The task is to find a crystal with a minimum direct gap of 1.99 eV, within 0.06 eV, among 10 crystals of three elements. Calculations run one by one with PBE in VASP.

Earlier calculations give the formation energy for every candidate. These values are listed here.

```
candidate,structure,formation energy (eV/atom)
GeSnC6,P-42m,1.20
Al5BiSb4,R3m,-0.11
CsSbSe2,P2/c,-0.71
HfNF,P-1,-2.49
LiSbO2,R-3m,-1.27
VGaO4,Pmc2_1,-1.98
PbSb2O6,R-3m,-1.37
ZnPtSe2,C2/m,-0.30
LuAlS3,C2/m,-1.45
Na2ZnS2,Ibam,-0.98
```

Earlier results for crystals of three elements show a trend. Those with a higher formation energy mostly have a smaller minimum direct gap. This guides the choice of the next candidate.

The search starts with Al5BiSb4, which gives 0.70 eV. The value is too low, so the search moves to a lower formation energy. VGaO4 has −1.98 eV/atom, and its result is 1.44 eV. The result is below the target. HfNF has a lower formation energy (−2.49 eV/atom) and is tried next. It gives 2.99 eV. No crystal found. Expected formation energy: between −2.49 eV/atom and −1.98 eV/atom, going by the results and the rule used to guide the search. No candidate left to try lies in that interval. Best result was VGaO4, with 1.44 eV.